The task is to find, among 15 crystals of three elements, a crystal whose density is 2.86 g/cm³ to within 0.20 g/cm³. I run PBEsol calculations in VASP 6.6.1 for one candidate after another.

I do not need to calculate the mean atomic mass. It is known for all candidates and listed here.

| candidate | mean atomic mass (u) |
|---|---|
| Mg3CdTe4 (Cm) | 86.97 |
| LaInGe (P6_3/mmc) | 108.79 |
| TiAlN2 (P-4m2) | 25.72 |
| Pb8Se5S3 (Pmmm) | 134.29 |
| Mg3Zn2O5 (Immm) | 28.37 |
| Ba3SrS6 (Imm2) | 69.20 |
| MgCd2O3 (Cm) | 49.52 |
| FeAsS (P2_1/c) | 54.28 |
| ZrFe2Si2 (I4/mmm) | 51.82 |
| Pd4Si3Ge (Pmc2_1) | 72.82 |
| CdCuSe2 (R3m) | 83.47 |
| Li2ZnCl4 (spinel) | 31.58 |
| ZnAl2Se4 (spinel) | 62.18 |
| TiGeO4 (P-6m2) | 30.75 |
| Ti2NiMo3 (P3m1) | 73.71 |

Within crystals of three elements, the earlier data show that a higher mean atomic mass usually means a higher density. This guides which crystal I look at next.

My first calculation is for LaInGe, and it gives 7.15 g/cm³.

To bring the value down, I go to a crystal with a lower mean atomic mass: Li2ZnCl4 (31.58 u). It gives 2.74 g/cm³.

This is the crystal I was looking for, so the search ends here.